# Screening crystals of three elements by band gap

Here is the search for a band gap of 3.4 eV, within 0.2 eV, among 17 crystals of three elements. The band gap was calculated for one candidate at a time, with PBE0@PBE in GPAW. I should mention that the crystal structures were relaxed beforehand with PBE, not with the method used here. For guidance, the table below gives the known mean atomic mass of each candidate.

| candidate | structure | mean atomic mass (u) |
|---|---|---|
| SiGeO4 | P-3m1 | 27.45 |
| CsMgCl3 | P6_3/mmc | 52.71 |
| ZnSnO2 | R-3m | 54.02 |
| ZnCdTe2 | Pmm2 | 108.25 |
| TaNbO5 | Cmmm | 50.55 |
| CaHBr | P6_3/mmc | 40.33 |
| CaBi2O4 | Cmcm | 74.58 |
| Cd6Te5Se | P31m | 115.95 |
| CaBe3O4 | Amm2 | 16.39 |
| Zn2SeS | R3m | 60.45 |
| Y2InN3 | C2/m | 55.78 |
| Zn3BeTe4 | Cm | 89.44 |
| GaIn3O6 | R3 | 51.02 |
| LuAlO3 | C2/m | 49.99 |
| LiZnP | half-Heusler | 34.43 |
| Cd2HgS3 | P6_3mc | 86.93 |
| GeSnO4 | P-42_1m | 42.56 |

Earlier results for crystals of three elements show that those with a higher mean atomic mass mostly have a smaller band gap, and I used that to guide the choice.

1. First up was SiGeO4, at 6.4 eV.
2. Since the result is above the target, I picked CaBi2O4, whose mean atomic mass is higher, at 74.58 u. It came out at 2.6 eV.
3. A linear estimate from the last two points suggests a mean atomic mass of roughly 64.66 u. The closest remaining candidate is Zn2SeS at 60.45 u, which gave 3.1 eV.
4. A linear estimate based on the last two runs points to a mean atomic mass of about 51.97 u, so I took CsMgCl3, whose mean atomic mass of 52.71 u is the nearest remaining. It gave 7.2 eV.
5. Drawing a straight line through the two latest results gives about 59.88 u for the mean atomic mass. Y2InN3, at 55.78 u, is the nearest of the remaining crystals, and its result was 3.3 eV.

So this is the crystal in question, and the search ended after five runs.